Using PBE in the unnamed plane-wave code, we look for the pressure that brings the lattice parameter c of In3Au2Pd (R3m) to 22.25 Å, with a tolerance of 0.04 Å. The available settings are limited to 0, 2, 4 and 8 GPa.

We start at 0 GPa and get 22.65 Å.

Our current value is too high, and pressure usually shortens the lattice parameters. The search therefore moves to 2 GPa, which gives 22.43 Å.

A linear estimate from the last two runs points to about 3.6 GPa. The nearest setting we can use is 4 GPa, and it gives 22.24 Å.

This lies within the tolerance around the target of 22.25 Å, and the search stops after three runs.